For CaTiO3 (I4/mcm), the aim was to find the biaxial strain in the (001) plane at which the volume per atom came to 11.023 Å³, to within 0.030 Å³. This was done by calculations with rigid-ion Morse, using LAMMPS 22 Jul 2025. No settings other than -2, -1, 0, +1 and +2 % could be used for the runs.

The value obtained in the first run, at 0 %, was 11.283 Å³. Because stretching a crystal usually gives it more volume, and the value up to this point was too high, −2 % was taken as the next setting. It yielded 11.031 Å³. With 11.031 Å³ at −2 %, the target was met, and no further runs were needed. The search had taken two runs.